To find a volume per atom of 14.6 Å³, within 0.5 Å³, among 12 crystals that contain aluminium, I ran PW91 calculations in SIESTA 5.4.2 for one candidate after another. The mean atomic mass is already known for all candidates:

| candidate | structure | mean atomic mass (u) |
|---|---|---|
| Sr2TaAlO6 | P4/mmm | 48 |
| Al3Cu2Ru5 | P2/m | 71 |
| Al2O3 | C2/m | 20 |
| Al2Cu | I4/mcm | 39 |
| Al3As2N | I-4m2 | 41 |
| MgZrAl2O6 | P4/mmm | 27 |
| SrZrAl2O6 | P4/mmm | 33 |
| Sr3AlN3 | P6_3/m | 47 |
| TiTaAl4 | Amm2 | 56 |
| Al2GaInAsP3 | Cm | 51 |
| AlRh | NiAs type | 65 |
| AlGaInSb3 | Imm2 | 96 |

As a guide, earlier results for crystals that contain aluminium suggest that a higher mean atomic mass usually goes with a larger volume per atom, and candidates are chosen on that basis. Starting with SrZrAl2O6, the result is 10.3 Å³. That is too low, so the next candidate should have a higher mean atomic mass: Sr3AlN3, at 47 u. It gave 19.5 Å³. Since the result is above the target, I chose a crystal with a lower mean atomic mass, namely Al2Cu (39 u), which gave 15.1 Å³. This crystal is therefore the one that was sought.